## Finding the pressure that gives In2AsP (P-4m2) a chosen maximum zone-centre phonon frequency without LO shift

Calculations with PBE in CP2K are used to find the pressure at which the maximum zone-centre phonon frequency without LO shift of In2AsP (P-4m2) comes to 284.01 cm⁻¹, within 0.80 cm⁻¹. The available runs cover 0, 0.5, 1 and 2 GPa and nothing in between.

A first run at 0 GPa returns 280.73 cm⁻¹. With the first run at an extreme setting already falling short, the search can move in one direction only. It continues with 0.5 GPa and obtains 284.39 cm⁻¹. This result falls inside the tolerance, and the search stops here. To hit 284.01 cm⁻¹ exactly, interpolation between the runs suggests a setting of about 0.448 GPa.